We wish to know the strain along a shortest lattice vector under uniaxial stress at which the maximum zone-centre phonon frequency without LO shift of InS (single layer) comes to 286.02 cm⁻¹, give or take 0.70 cm⁻¹. Calculations with PBEsol, carried out in VASP 6.6.1, will settle the question. It should be borne in mind that the computations are limited to 0, +1.5, +3 and +4.5 %.

A first calculation at 0 % yields 290.78 cm⁻¹. The opening run, at an extreme setting, gave too high a value. That leaves settings on a single side. Next is +1.5 %, with a result of 287.33 cm⁻¹.

We moved in the right direction but fell short, and the next run is therefore at +3 %. It yields 284.07 cm⁻¹. The search therefore ends without a setting that satisfies the tolerance. Settings +1.5 % and +3 % are neighbours and their results bracket 286.02 cm⁻¹, yet both miss it by too much. The best we can offer is +1.5 %, with 287.33 cm⁻¹, and a linear estimate puts the target at about +2.1 %.